Searching crystals of space group Cm for a chosen band gap

The question is which of 9 crystals of space group Cm has a band gap of 0.303 eV, within 0.070 eV. We calculate the band gap one candidate at a time, with PBE in Quantum ESPRESSO. The mean atomic mass is already known for each candidate, as listed below.

```
candidate      mean atomic mass (u)
HfIn2GeO7                     53.89
Cd3HgSe2S2                    94.99
LiSbSe2                       71.66
Al4Ga3InAs2P6                 47.98
Zn3Hg2Te3Se2                 113.81
Al5GaP6                       32.54
Al2Ga2InAsP4                  50.70
BiSb3Te4Se2                  124.26
GaIn3N4                       58.78
```

Earlier results for crystals of space group Cm show that those with a higher mean atomic mass mostly have a smaller band gap, and this guides the choice.

1. For Zn3Hg2Te3Se2, the first candidate, the band gap is 0.000 eV.
2. Too low. The next candidate, Cd3HgSe2S2, has a lower mean atomic mass of 94.99 u and gives 0.267 eV.

With this crystal the target of 0.303 eV is met, and the search ends after two runs.